12 elemental crystals are candidates. Goal: Drude plasma energy 7.43 eV within 0.20 eV. The Drude plasma energy of each is computed in turn with LDA in VASP 6.6.1.

For each candidate, the Fermi velocity is already available from earlier calculations. Values are listed below.

| candidate | mean Fermi velocity (×10⁵ m/s) |
|---|---|
| Ti (fcc) | 3.79 |
| Mo (bcc) | 8.18 |
| Fe (bcc) | 4.27 |
| In (hcp) | 14.26 |
| Ta (bcc) | 6.33 |
| Au (fcc) | 13.45 |
| Ir (fcc) | 8.14 |
| Cu (fcc) | 11.19 |
| W (bcc) | 8.40 |
| Al (hcp) | 15.13 |
| V (bcc) | 4.22 |
| Ti (P6/mmm) | 2.41 |

Earlier results for elemental crystals show that those with a higher Fermi velocity mostly have a higher Drude plasma energy. This guides the choice of candidates.

Starting with Ti (fcc), the calculation gives 6.39 eV.

The value is too low. Ta, with a higher Fermi velocity of 6.33 ×10⁵ m/s, comes next and gives 9.41 eV.

Linear estimate: target at Fermi velocity ≈ 4.66 ×10⁵ m/s. The closest remaining candidate, Fe at 4.27 ×10⁵ m/s, gives 7.48 eV.

This crystal is the one sought. Search complete.